Question: at which biaxial strain in the (0001) plane does the volume per atom of AlGa2N3 (R3) reach 11.2 Å³, within 0.1 Å³? The answer is obtained from PET-OMat-S calculations in UPET. Calculations are available only at -1.2, 0, +1.2 and +2.4 %.

Starting at 0 %, the value obtained is 11.4 Å³. It is known that stretching a crystal usually gives it more volume. As the value so far is too high, the search continued with −1.2 %. The result was 11.2 Å³. The deviation from the target 11.2 Å³ is within the tolerance, so the search stops here.